## Adjusting pressure to reach a chosen minimum optical phonon frequency in Sb2Te3 (R-3m)

The question is at which pressure the minimum optical phonon frequency of Sb2Te3 (R-3m) comes to 60.9 cm⁻¹, within 0.5 cm⁻¹. The runs use PET-MAD-S 1.6+D3(BJ) in UPET. Only the settings 0, 1, 2 and 4 GPa can be computed.

At 0 GPa, the first run gives 51.6 cm⁻¹. The value from the first run is too low. That run used an extreme setting, so only one direction is left. We take 2 GPa next. The result is 56.2 cm⁻¹. A straight line through the last two runs reaches the target at about 4.0 GPa. The nearest available setting is 4 GPa. It gives 61.0 cm⁻¹. The target 60.9 cm⁻¹ is met within the tolerance. The search ends here.